The question here is at which pressure the lattice parameter c of Mg2IBr3 (P3m1) reaches 12.0612 Å, within 0.0400 Å. We answer it with PBE+D3(BJ) calculations in GPAW 26.7.0. The available settings are 0, 1, 2 and 3 GPa, and no others can be run.

At 0 GPa, the first calculation gives 12.7776 Å. Running 2 GPa next gives 12.2007 Å. The choice of side comes from the fact that pressure usually shortens the lattice parameters, and the value before it was too high. The step helped but did not get us there, so we push on to 3 GPa, which gives 12.0379 Å. This is close enough to the target of 12.0612 Å, which ends the search after three runs. An interpolation between the runs puts exactly 12.0612 Å at roughly 2.86 GPa.

Here are all the runs described above, in the order we did them:

```
pressure (GPa)    c (Å)
0               12.7776
2               12.2007
3               12.0379
```